This search targets an in-plane stress of -2.2 GPa, within 0.2 GPa, for Mg2Zn2SeS3 (Amm2). The variable is the biaxial strain in the (100) plane, and PBE calculations in VASP 6.6.1 supply each value. Runs are available at -2, -1, +1 and +2 % and at no other settings.

Starting at +1 %, we find 1.1 GPa. The current result is too high, and more stretching needs more tensile stress. The next run therefore uses -1 % and yields -1.1 GPa. From the last two runs, a linear estimate gives about -2.0 %. The nearest setting we can use is -2 %, which yields -2.2 GPa. This is within the tolerance of the target value, so the search ends.